**Control of volume per atom in Mg2ZnO3 (P-3m1) by biaxial strain in the (0001) plane**

At what biaxial strain in the (0001) plane does the volume per atom of Mg2ZnO3 (P-3m1) reach 9.454 Å³, within 0.020 Å³? Calculations with LDA in VASP 6.6.1 are used to answer this. Calculations are available only at -1.2, 0, +1.2 and +2.4 %.

The first run, at 0 %, gives 9.151 Å³. Given that stretching a crystal usually gives it more volume and that the present value is too low, the next run uses +1.2 %. Its result is 9.309 Å³. A linear estimate from the last two runs places the target near +2.3 %. The closest setting that can be run is +2.4 %, and it gives 9.466 Å³. The result lies within the tolerance, so the search stops here.